Which of 10 crystals that contain oxygen reaches a c-axis lattice thermal conductivity at 300 K of 113.70 W/(m K), within 4.00 W/(m K)? We answer this with PET-OMAD-S in UPET, calculating one candidate at a time.

Each candidate already has a Debye temperature from earlier calculations. The table collects these values.

```
candidate,elastic Debye temperature (K)
SiO2 (rutile),1147.36
BAsO4 (I-4),508.62
NaNbO3 (R3c),494.71
YPO4 (I4_1/amd),569.30
Mg3ZnSi2O8 (R-3m),763.69
CaMgO2 (R-3m),717.75
GaIn3Cd2O8 (R-3m),338.66
BeO (wurtzite),1192.52
AlCuO2 (P6_3/mmc),599.26
SiO2 (P3_221),550.37
```

This trend holds for crystals that contain oxygen in earlier results: as the Debye temperature gets higher, the c-axis lattice thermal conductivity at 300 K mostly gets higher. It guides which candidate comes next.

The search begins with CaMgO2, which gives 15.87 W/(m K). Since the value is too low, we move to a higher Debye temperature and calculate SiO2 (rutile) (1147.36 K), which yields 111.33 W/(m K). This is the crystal the search looks for, so the search stops.